# Setting the bulk modulus of CaO (rock salt) by varying the pressure

We look for the pressure that brings the bulk modulus of CaO (rock salt) to 167 GPa, allowing a tolerance of 3 GPa. The calculations use PBEsol in Quantum ESPRESSO. Calculations are available only at 0, 4, 8, 12 and 16 GPa, so the answer has to be one of these settings.

At 8 GPa, the starting point, the result is 150 GPa. Too low so far. Since one run alone does not show which way to go, a second one follows at 4 GPa, yielding 133 GPa. A straight line through the last two runs reaches the target at about 12.0 GPa. The nearest available setting is 12 GPa, which gives 166 GPa. This lies within the tolerance, so 167 GPa counts as reached after three runs in total.